## Adjusting the pressure to reach a set lattice parameter c in Si4GeC5 (R3m)

The pressure at which the lattice parameter c of Si4GeC5 (R3m) attains 46.80 Å, within 0.03 Å, was located by means of rev-vdW-DF2 calculations in Quantum ESPRESSO. Runs are available at 0, 0.5, 1 and 1.5 GPa and at no other settings.

An initial calculation at 0 GPa returned 47.14 Å. It is known that pressure usually shortens the lattice parameters. With the current value too high, the search moved to 0.5 GPa, where the result was 46.96 Å. From a linear estimate through the last two runs, the target should be reached at roughly 0.94 GPa. At 1 GPa, the closest accessible setting, the value was 46.80 Å. The result is within the tolerance, and no further runs were needed. In total the search took three runs.